Tuning the lattice parameter a of Cu3AsP (P-6m2) by pressure

Goal: find the pressure at which Cu3AsP (P-6m2) has a lattice parameter a of 3.70 Å, within 0.01 Å. We use PBEsol calculations in VASP. The data set covers 0, 2, 4 and 8 GPa and no other settings.

The first run, at 4 GPa, gives 3.74 Å.

The last value was too high. It is known that pressure usually shortens the lattice parameters. The next run therefore uses 8 GPa, and the result is 3.70 Å.

This matches the target of 3.70 Å within the tolerance. The search stops after two runs.